**Finding the biaxial strain in the (001) plane that sets the volume per atom of HfTiIr2Si4 (Pm)**

At what biaxial strain in the (001) plane does the volume per atom of HfTiIr2Si4 (Pm) reach 14.80 Å³, to within 0.02 Å³? We answer this with calculations using PET-MAD-S 1.6 in UPET. The settings at which a run can be made are -2, -1, 0, +1 and +2 %, and none besides.

Starting at 0 %, the result is 14.90 Å³. It is known that stretching a crystal usually gives it more volume. With the present result too high, that points us towards -1 %, and the calculation there gives 14.80 Å³. This meets the target of 14.80 Å³ within the tolerance, and the search ends after two runs.